Finding the strain along [001] under uniaxial stress that sets the minimum optical phonon frequency of FeNi (P4/mmm)

The target is a minimum optical phonon frequency of 184 cm⁻¹ for FeNi (P4/mmm), within 1 cm⁻¹. The setting to vary is the strain along [001] under uniaxial stress. Each run uses EAM in LAMMPS 22 Jul 2025. Runs are possible only at 0, +1, +2 and +3 %.

First run: +1 %. Result: 195 cm⁻¹.

Too high, and one run gives no direction. A second run follows at 0 %. It gives 200 cm⁻¹.

A linear estimate from the last two runs gives about +3.2 %. The closest setting we can use is +3 %. The result is 185 cm⁻¹.

The value lies within the tolerance, so we stop.